Search over biaxial strain in the (0001) plane for a target volume per atom of NiCl2 (R-3m)

This search looked for the biaxial strain in the (0001) plane that brought the volume per atom of NiCl2 (R-3m) to 19.30 Å³, within 0.04 Å³, using PBE+D3(BJ) calculations in VASP. No runs were possible at settings other than -3, -2, -1 and 0 %.

The first run, at 0 %, gave 19.54 Å³. The last value was too high. The next setting, −2 %, was taken from the side indicated by the fact that stretching a crystal usually gives it more volume, and the run gave 19.02 Å³.

The straight line through the two latest points met the target at about −0.9 %. At −1 %, the nearest available setting, the result was 19.28 Å³. That value was close enough to 19.30 Å³, and the search stopped there, having taken three runs.

The table below gives the full list of runs described above, ordered as they were made.

| strain (%) | volume per atom (Å³) |
|---|---|
| 0 | 19.54 |
| −2 | 19.02 |
| −1 | 19.28 |